For Ge4Sn4Te7Se (Cm), the biaxial strain in the (100) plane is to be found at which the mean nearest-neighbour distance equals 2.810 Å to within 0.001 Å. The question is answered by calculations with r2SCAN, using VASP. No settings other than -2.25, -1.5, -0.75 and 0 % were considered in the calculations.

First, a run at 0 % is performed, giving 2.835 Å. The next run used -0.75 %, which gave 2.827 Å. This setting was chosen on the side indicated by physics, since stretching a crystal usually moves its atoms apart and the preceding value was too high. The last two runs, joined by a straight line, place the target at about -2.34 %. At -2.25 %, the nearest setting available, 2.810 Å is obtained. The deviation from the target is within the tolerance. The search was therefore closed.